# Searching among chlorine-doped crystals for a given substitution energy

The problem is to find which of 11 chlorine-doped crystals has a substitution energy of 5.1 eV, within 0.2 eV. The substitution energy is calculated with PBEsol in the unnamed code, for one candidate at a time.

The table below lists the change in volume per atom of the candidates, as obtained in earlier calculations.

```
candidate	crystal structure	defect	change in volume (%)
In3SbTe2	Immm	Cl-doped, cell of 30 atoms	0.0
MgSiN2	Pna2_1	Cl-doped, cell of 32 atoms	5.5
ZnGa2S4	I-4	Cl-doped, cell of 35 atoms	2.0
Sn4Pb2Se3S3	Pm	Cl-doped, cell of 24 atoms	0.9
LiMg6MnO8	P4/mmm	Cl-doped, cell of 32 atoms	5.9
CuAsS	Pnma	Cl-doped, cell of 24 atoms	1.7
CdHg2Se2S	Cmc2_1	Cl-doped, cell of 36 atoms	1.8
CdAg2SiS4	Pmn2_1	Cl-doped, cell of 32 atoms	3.0
NbVIr2O8	Pmmm	Cl-doped, cell of 24 atoms	3.9
NbAlO4	Pbcn	Cl-doped, cell of 48 atoms	2.1
Ga2CuAsSe2	I-4m2	Cl-doped, cell of 30 atoms	1.1
```

The choice is guided by a tendency seen in earlier results for chlorine-doped crystals: a larger change in volume per atom mostly goes with a higher substitution energy. We begin with Cl-doped ZnGa2S4, for which the calculation gives 1.3 eV. The value lies below the target, which points to a crystal with a larger change in volume per atom. For Cl-doped MgSiN2, with 5.5 %, the result is 5.1 eV. The result matches the target of 5.1 eV within the tolerance, so this is the crystal we were looking for.